### Selecting from point defects in crystals that contain arsenic by defect formation energy

The defect formation energy should be 0.446 eV, within 0.100 eV. Candidates: 10 point defects in crystals that contain arsenic, calculated in turn with r2SCAN in VASP 6.6.1.

Earlier calculations give the maximum shift of a host atom of each candidate:

| candidate | crystal structure | defect | max. shift of a host atom (Å) |
|---|---|---|---|
| Al3GaBiAs3 | R3m | Al vacancy (next to 1 As and 3 Bi), cell of 31 atoms | 0.36 |
| Al2Ga2SbAs2P | Fmm2 | P vacancy, cell of 31 atoms | 0.50 |
| GaIn3AsN3 | P3m1 | N vacancy (next to 4 In), cell of 31 atoms | 0.75 |
| Al2AsP | R3m | Li interstitial, cell of 29 atoms | 0.06 |
| BAsO4 | I-4 | As vacancy, cell of 29 atoms | 1.01 |
| Al5InAs6 | Cm | As vacancy (site 2 of 6), cell of 23 atoms | 0.96 |
| AlInAs2 | R3m | As vacancy (next to 1 Al and 3 In), cell of 27 atoms | 0.50 |
| Ga3BAs4 | P3m1 | B vacancy, cell of 31 atoms | 0.40 |
| K5SnAs3 | P2_1/c | As vacancy (6-fold site), cell of 35 atoms | 0.38 |
| GaAlAs2 | Cm | Al-on-Ga antisite (site 1 of 2), cell of 32 atoms | 0.01 |

The choice of candidates follows a trend seen earlier for point defects in crystals that contain arsenic. Those with a larger maximum shift of a host atom mostly have a higher defect formation energy. Run 1, the Al-on-Ga antisite in GaAlAs2: -0.366 eV. Below target. Next is the Li interstitial in Al2AsP, with a larger maximum shift of a host atom of 0.06 Å: 0.436 eV. This crystal meets the target within the tolerance. The search stops here.